**Finding the biaxial strain in the (0001) plane that gives KNaCl2 (P-3m1) the wanted effective hole mass**

Goal: find the biaxial strain in the (0001) plane at which the effective hole mass of KNaCl2 (P-3m1) reaches 1.60 mₑ, within 0.01 mₑ. Calculations with PBE in Quantum ESPRESSO 7.5 answer this. Calculations are available at -0.75, 0, +0.75 and +1.5 % and at no other settings.

At 0 % the result is 1.53 mₑ. The result lies below the target, so a second run at -0.75 % is needed to find the direction. It gives 1.50 mₑ. Drawing a straight line through the last two results puts the target near +1.75 %. Next run at +1.5 %, the nearest available, gives 1.59 mₑ. Close enough to 1.60 mₑ, and the search stops here.